We are looking for a crystal among 11 crystals that contain zinc whose mean nearest-neighbour distance is 2.60 Å, to within 0.02 Å. Each candidate is calculated with PBE in VASP, one after the other.

Below is the mean atomic mass of each candidate, which is available before any of the new calculations.

| candidate | mean atomic mass (u) |
|---|---|
| Zn4TeSeS2 (P-4m2) | 66.53 |
| MgZn3Se4 (Cm) | 67.04 |
| EuZnAlP2 (P2/m) | 61.25 |
| ZnPb2O3 (Immm) | 87.96 |
| Zn3AlPt3Ge (Amm2) | 110.12 |
| Zn2CdO3 (I-4m2) | 48.53 |
| Zn2CuSnO4 (C2/m) | 47.13 |
| ZnCdO2 (P6_3mc) | 52.45 |
| Mg2ZnCdS4 (I-42m) | 44.33 |
| ZnHg2PbTe2S2 (P3m1) | 124.13 |
| BaCaMg2Zn2 (Amm2) | 59.46 |

Among crystals that contain zinc, a higher mean atomic mass has mostly gone together with a larger mean nearest-neighbour distance in earlier results. That trend helps decide which candidate to try next.

We started with ZnPb2O3, which gives 2.22 Å. The target lies higher, so we went to a crystal with a higher mean atomic mass: ZnHg2PbTe2S2, at 124.13 u, which gives 2.67 Å. From a linear estimate through the last two points, the target corresponds to a mean atomic mass near 118.50 u. The closest candidate left is Zn3AlPt3Ge, at 110.12 u, which yields 2.61 Å. This crystal meets the target within the tolerance, so no further candidates were needed after three runs.